For ZrTi5 (P-6m2), the question was at which pressure its mean nearest-neighbour distance would equal 2.8325 Å, to within 0.0060 Å. Runs with r2SCAN in VASP were made to answer it. The calculations were restricted to the settings 0, 5, 10 and 20 GPa, and no other values were accessible.

At 0 GPa, the first run gave 2.8680 Å.

The value so far was too high. Since pressure usually brings the atoms closer together, the next run used 5 GPa, which gave 2.8299 Å.

Since this fell within the tolerance, the search stopped after two runs.